## Identifying, among crystals that contain magnesium, a crystal with a specified volume per atom

The aim here is to identify, among 9 crystals that contain magnesium, a crystal whose volume per atom equals 19.3 Å³ within 0.9 Å³. Candidates are calculated one after another with PBE in VASP 6.6.1. The mean atomic mass of each candidate, already known, is listed in the following table.

| candidate | structure | mean atomic mass (u) |
|---|---|---|
| MgZnCd2Te4 | Ama2 | 103.1 |
| MgHfAs2 | I-42d | 88.2 |
| Mg2Zn2AgAu | P-6m2 | 80.7 |
| Ho2MgCo2 | Cmmm | 94.4 |
| Mg5SnO6 | C2/m | 28.0 |
| Mg2TeSe | P-6m2 | 63.8 |
| Mg4SiGe3N8 | P1 | 28.5 |
| MgSn2O5 | Cmcm | 42.7 |
| Mg6HgTe7 | R3m | 88.5 |

Earlier results for crystals that contain magnesium show that those with a higher mean atomic mass mostly have a larger volume per atom, and this guides the choice of candidates.

The first candidate is Mg4SiGe3N8, for which the volume per atom comes out as 11.7 Å³. Since the value falls short of the target, the next candidate should have a higher mean atomic mass. The choice falls on MgSn2O5 (42.7 u), which gives 13.5 Å³. A straight line through the preceding two results meets the target at a mean atomic mass of approximately 88.5 u. The candidate closest to this is Mg6HgTe7, with 88.5 u, and it yields 34.8 Å³. The last two results, joined by a straight line, point to a mean atomic mass of about 55.2 u. This is best matched among the remaining candidates by Mg2TeSe (63.8 u), for which the value is 23.8 Å³. The search concluded without a result after four runs. Taken together with the guiding criterion, the computed values indicate a mean atomic mass between 42.7 u and 63.8 u for the sought crystal, but no untried candidate lies within that range. Of the crystals studied, Mg2TeSe came nearest, with 23.8 Å³.